# Finding the pressure that gives SrZrFe2O6 (P4/mmm) the wanted volume per atom

At which pressure does the volume per atom of SrZrFe2O6 (P4/mmm) reach 9.622 Å³, within 0.020 Å³? We answered this with calculations using LDA in VASP. The available runs are restricted to 0, 3, 6 and 9 GPa, and intermediate settings were not computed.

We started at 0 GPa, which gives 9.862 Å³. So far the result is too high. Because pressure lowers the volume per atom, the search continued with 3 GPa and obtained 9.740 Å³. The last two runs, joined by a straight line, suggest roughly 5.9 GPa, and the nearest setting we could use, 6 GPa, yields 9.619 Å³. This lies within the tolerance around the target of 9.622 Å³, so the search ends after three runs.

A complete list of these runs, in the order in which they were made, is given in the table that follows.

<table>
<tr><th>pressure (GPa)</th><th>volume per atom (Å³)</th></tr>
<tr><td>0</td><td>9.862</td></tr>
<tr><td>3</td><td>9.740</td></tr>
<tr><td>6</td><td>9.619</td></tr>
</table>